Searching crystals of 5 elements for a given mean nearest-neighbour distance

Which of these 9 crystals of 5 elements has a mean nearest-neighbour distance of 2.21 Å, within 0.02 Å? We'll check them one by one, using r2SCAN in VASP 6.6.1. Here's the mean atomic mass of each candidate. That part is known already.

| candidate | structure | mean atomic mass (u) |
|---|---|---|
| BaSrH3NO6 | P-6 | 28.2 |
| AlGaIn2Sb3As | Amm2 | 95.8 |
| Nb3Ir3Si2GeSn | Pm | 110.3 |
| BaSrZrSnO6 | I-4 | 53.1 |
| ZnAgAuGeTe4 | P2 | 119.2 |
| TiTa2WSi4Ge4 | C222 | 83.0 |
| Ba3SrCa2Mo2O12 | P-4m2 | 48.2 |
| BaSrTiSnO6 | F-43m | 48.8 |
| NaLaHfPbO6 | F-43m | 64.4 |

In crystals of 5 elements, earlier results link the two. A higher mean atomic mass mostly means a larger mean nearest-neighbour distance. We let that steer the choice.

We start with ZnAgAuGeTe4. Its mean nearest-neighbour distance comes out at 2.67 Å.

The value is too high, so we move to a lower mean atomic mass. We take TiTa2WSi4Ge4 (83.0 u) and get 2.55 Å.

Too high. So next we want a lower mean atomic mass. That's BaSrZrSnO6, at 53.1 u. It gives 2.20 Å.

So this is the crystal we were looking for.